Runs with r2SCAN in VASP determine at which biaxial strain in the (001) plane the density of KLaZrTiO6 (I-4) equals 5.22 g/cm³, within 0.02 g/cm³. Only the settings -1.5, 0, +1.5 and +3 % are available for runs.

Starting at 0 %, the calculation gives 5.33 g/cm³. The value so far is too high. Since stretching a crystal usually lowers its density, the search moves to +3 %, which gives 5.12 g/cm³. A straight line through the two latest results meets the target near +1.6 %, so the next run uses +1.5 % and returns 5.22 g/cm³. The result matches the target of 5.22 g/cm³ within the tolerance, and the search stops after three runs.